**Finding the biaxial strain in its plane at which HfIN (single layer) reaches a chosen band gap**

The aim is a band gap of 1.01 eV for HfIN (single layer), within 0.01 eV, by changing the biaxial strain in its plane. Each setting was calculated with PBEsol, using FLEUR. One thing to be aware of is that the setting cannot be varied freely. Runs are possible at -2, -1, 0, +1 and +2 % and at no other values.

The first run, at -1 %, gives 0.86 eV.

Too low so far. To see which way the value moves, a second run was made at -2 %, with the result 0.79 eV.

From the last two runs, a linear estimate gives about +1.1 %. Taking the nearest available setting, +1 %, the result is 1.01 eV.

That is close enough to 1.01 eV, so no further runs were needed.